Our goal is a minimum direct gap of 1.829 eV, within 0.100 eV, among 16 crystals that contain sulfur. We run rSCAN in GPAW on one candidate at a time. The crystal structures had been relaxed with PBEsol before these calculations.

For every candidate, the mean atomic mass is known beforehand and listed here.

<table>
<tr><th>candidate</th><th>mean atomic mass (u)</th></tr>
<tr><td>In2S3 (R-3c)</td><td>65.16</td></tr>
<tr><td>RuS2 (Pnnm)</td><td>55.06</td></tr>
<tr><td>Hg2PbSeS2 (I-4m2)</td><td>125.25</td></tr>
<tr><td>Li2Ga2Se3S (Cm)</td><td>52.79</td></tr>
<tr><td>GeS2 (I-42d)</td><td>45.58</td></tr>
<tr><td>Au4SO (P-43m)</td><td>139.32</td></tr>
<tr><td>Zn4Te3S (P-43m)</td><td>84.55</td></tr>
<tr><td>ZrHf2TiS8 (I-42m)</td><td>62.71</td></tr>
<tr><td>Al4TeSeS2 (Pm)</td><td>47.33</td></tr>
<tr><td>Na2Be3S4 (P-6m2)</td><td>22.36</td></tr>
<tr><td>ZnHgSeS (P3m1)</td><td>94.25</td></tr>
<tr><td>Ga4TeSeS2 (Pm)</td><td>68.70</td></tr>
<tr><td>Rb2S (Pnma)</td><td>67.67</td></tr>
<tr><td>Zn3SeS2 (P3m1)</td><td>56.54</td></tr>
<tr><td>MgHg2SeS2 (I-4m2)</td><td>94.76</td></tr>
<tr><td>In4TeSeS2 (Pm)</td><td>91.25</td></tr>
</table>

Earlier results for crystals that contain sulfur show that those with a higher mean atomic mass mostly have a smaller minimum direct gap. We use this to guide the choice.

First we calculate GeS2 and get 3.041 eV.

To bring the result down, we choose In4TeSeS2, whose mean atomic mass of 91.25 u is higher. Its result is 1.500 eV.

The last two results give a linear estimate of about 81.50 u for the mean atomic mass. Of the crystals still left, Zn4Te3S is closest at 84.55 u. Its result is 1.589 eV.

Too low. We pick Rb2S, whose mean atomic mass is lower at 67.67 u, and obtain 2.631 eV.

From a straight line through the last two results, the target should sit at a mean atomic mass of about 80.66 u. Ga4TeSeS2, with 68.70 u, is the nearest remaining candidate and gives 1.843 eV.

This crystal meets the target of 1.829 eV within the tolerance, so we stop after five runs.